# A target formation energy sought across crystals of three elements

Calculations with PBEsol in VASP are used to find, among 11 crystals of three elements, one whose formation energy equals -1.275 eV/atom within 0.100 eV/atom. One candidate is calculated at a time.

The candidates and their known mean atomic mass are as follows.

| candidate | structure | mean atomic mass (u) |
|---|---|---|
| TaNb5N6 | C2/m | 61 |
| GaAlP2 | Pmm2 | 40 |
| YTaO4 | Pmn2_1 | 56 |
| Cd4Te3Se | Pmm2 | 114 |
| SiGePb | P3m1 | 103 |
| LiMgN | P4_2/mmc | 15 |
| HfSiC2 | Pm | 58 |
| TaAlO4 | I4_1md | 45 |
| In3AgO2 | R-3m | 81 |
| Ta3Si5Ge | C2 | 84 |
| Nb3GeN | Cmcm | 73 |

In earlier results for crystals of three elements, the formation energy was mostly higher when the mean atomic mass was higher. This tendency is used to select among the candidates. The search starts with YTaO4, which gives -3.177 eV/atom. This result is too low. A crystal with a higher mean atomic mass is therefore next. This is SiGePb, with a mean atomic mass of 103 u. It gives 0.323 eV/atom. The straight line through the two most recent results reaches the target at a mean atomic mass of about 82 u. In3AgO2, whose mean atomic mass of 81 u is nearest, yields -0.315 eV/atom. As the result exceeds the target, the next candidate should have a lower mean atomic mass. TaNb5N6, with 61 u, yields -1.216 eV/atom. The result is close enough to -1.275 eV/atom, so this is the crystal that was looked for. The search took four runs.